The aim is to find, among 10 crystals that contain cadmium, one with a volume per atom of 17.0 Å³ within 0.7 Å³. Candidates are calculated one by one using PBE+U in VASP.

The table below gives the known mean atomic mass of every candidate.

| candidate | mean atomic mass (u) |
|---|---|
| CdAl2O4 (spinel) | 32.9 |
| Cr2CdO5 (Cmcm) | 37.0 |
| Zn3CdO4 (P3m1) | 46.6 |
| CdNiAgF6 (P-31c) | 43.7 |
| Eu2CdAs2 (Cmc2_1) | 113.2 |
| CdSe (zinc blende) | 95.7 |
| Eu3Ho5Cd2Rh2 (F-43m) | 142.6 |
| MnCdC2O6 (R-3) | 28.7 |
| VCdF5 (Cmcm) | 36.9 |
| GdCdBrO2 (P2_1/m) | 76.3 |

In earlier results for crystals that contain cadmium, crystals whose mean atomic mass is higher mostly have a volume per atom that is larger as well. This trend steers the search. For the first candidate, Cr2CdO5, the result is 12.4 Å³. The result lies below the target. We therefore move to a higher mean atomic mass and try Zn3CdO4 (46.6 u), which gives 12.9 Å³. A straight line through the last two results puts the target at a mean atomic mass of about 125.3 u. Of the remaining candidates, Eu2CdAs2 comes closest (113.2 u), and it gives 28.7 Å³. Drawing a straight line through the two most recent results points to a mean atomic mass near 63.9 u. We therefore try GdCdBrO2 (76.3 u) and obtain 22.6 Å³. The search ends here without a match. On the basis of the results so far and the rule guiding the search, the wanted crystal should have a mean atomic mass between 46.6 u and 76.3 u, but none of the candidates not yet calculated falls in that range. The closest result was that of Zn3CdO4, at 12.9 Å³.